Which crystal should we pick? The candidates are 12 crystals of three elements. The goal is a transverse speed of sound of 1.746 km/s, within 0.080 km/s. We compute the transverse speed of sound of each candidate separately, with PET-MAD-S 1.6 in UPET 0.3.1. From earlier calculations, we have the following values of volume per atom.

```
candidate         volume per atom (Å³)
NaSnSb (P6_3mc)                   31.3
NbMoAs4 (Cm)                      17.8
Sc3In2N5 (C2/m)                   11.8
KNaI2 (R-3m)                      38.3
Ga3InSb4 (P-43m)                  30.4
TiVSi2 (Pmmm)                     13.6
Li2PbF6 (P321)                    11.9
Ga2CdS4 (Ama2)                    23.0
KClF4 (I4/mcm)                    16.7
Sc4CuAu3 (Im-3m)                  19.0
KSn2As2 (R-3m)                    28.1
Zr3Ge3N8 (R3)                     12.6
```

Among crystals of three elements, a larger volume per atom mostly goes with a lower transverse speed of sound. This guides our choice. We begin with Zr3Ge3N8. Its calculated transverse speed of sound is 3.541 km/s. Since the value exceeds the target, the next candidate should have a larger volume per atom. This is Ga3InSb4, at 30.4 Å³, which yields 2.156 km/s. Draw a straight line through the last two results. It puts the target at a volume per atom of about 35.7 Å³. Of the candidates left, KNaI2 comes nearest, at 38.3 Å³. It gives 1.587 km/s. To bring the value up, the next candidate has a smaller volume per atom: NaSnSb (31.3 Å³). The result is 1.781 km/s. That is our crystal. In total we made four runs.